**Controlling the c-axis lattice thermal conductivity at 300 K of NaTlO2 (R-3m) with the pressure**

Our aim is a c-axis lattice thermal conductivity at 300 K of 4.52 W/(m K) for NaTlO2 (R-3m), within 0.06 W/(m K), by choosing the pressure. We find the right setting through PBEsol calculations done with VASP. Calculations can be run only at the settings 0, 1.5, 3 and 4.5 GPa.

Our starting point is 0 GPa. There the result is 3.57 W/(m K). Since the first run sat at an extreme setting and gave too low a value, only one direction is left to search. The next run used 1.5 GPa. It gave 4.11 W/(m K). A straight line through the last two runs reaches the target at about 2.6 GPa. The nearest setting available is 3 GPa, which gives 4.54 W/(m K). This is within the tolerance, so the search ends here.

For reference, here are all of these runs again, in the order in which they were made.

| pressure (GPa) | c-axis lattice thermal conductivity at 300 K (W/(m K)) |
|---|---|
| 0 | 3.57 |
| 1.5 | 4.11 |
| 3 | 4.54 |